**Finding the biaxial strain in the (0001) plane that gives LiAg5F6 (P-3m1) its wanted mean nearest-neighbour distance**

For LiAg5F6 (P-3m1), we search for the biaxial strain in the (0001) plane that brings the mean nearest-neighbour distance to 2.4003 Å, within 0.0008 Å. Each run uses PBE in VASP 6.6.1. Only the settings -3, -2, -1 and 0 % are available for a run, and the search stays within them.

A first run at -1 % returns 2.3954 Å.

At this point the value is too low. The next run uses 0 %, because stretching a crystal usually moves its atoms apart, and it gives 2.4003 Å.

The result falls within the tolerance, which completes the search.